At which pressure does the band gap of Ba4NbInO8 (C2/m) come to 2.431 eV, within 0.010 eV? This is determined below with PBE in Quantum ESPRESSO. The settings considered here are restricted to 0, 3, 6 and 12 GPa.

The search is begun at 3 GPa, where 2.509 eV is found. The result exceeds the target. A second run, at 6 GPa, is needed to establish the direction, and it gives 2.430 eV. This lies within the tolerance, and the search was concluded after two runs. Exactly 2.431 eV is estimated, by interpolation between the runs, to lie at about 5.96 GPa.